The pressure at which LiCl (rock salt) reaches the wanted mean nearest-neighbour distance

For LiCl (rock salt), we want a mean nearest-neighbour distance of 2.49 Å (within 0.01 Å) and ask which pressure gives it. Calculations with PBEsol in Quantum ESPRESSO were used to find out. The calculations could be done at 0, 2, 4 and 6 GPa only.

The first run, at 0 GPa, gives 2.53 Å.

Since pressure usually brings the atoms closer together and our value was too high, it made sense to try 2 GPa next. That run gave 2.49 Å. This meets the target of 2.49 Å within the tolerance, which ends the search.